Task: find the strain along [1-100] under uniaxial stress that brings the volume per atom of LiNbO3 (R3c) to 10.71 Å³ (tolerance 0.01 Å³). Method: MACE-MPA-0+D3(BJ), program: MACE 0.3.16. The calculations are restricted to the settings -3, -2, -1 and 0 %.

First run: 0 %, result 10.81 Å³. The current result is too high. It is known that stretching a crystal usually gives it more volume. The search therefore moves to -1 %, which yields 10.76 Å³. Fitting a straight line to the last two runs gives roughly -2.0 %. The closest setting is -2 %, where the value is 10.71 Å³. The tolerance is met, so no further run is needed.